For Al4CuRh (Cmmm) we search for the pressure that gives a mean nearest-neighbour distance of 2.4951 Å within 0.0050 Å. Each run is a vdW-DF-C09 calculation in SIESTA. The setup allows runs at 0, 5, 10 and 15 GPa and at nothing in between.

The first run, at 10 GPa, gives 2.4670 Å.

The current result is too low. It helps to recall that pressure usually brings the atoms closer together. Following that, we moved to 0 GPa, with a result of 2.5363 Å.

Drawing a straight line through the last two points puts the target near 5.9 GPa. So we go to 5 GPa, which gives 2.4982 Å.

That is close enough to 2.4951 Å to count, so the search ends after three runs.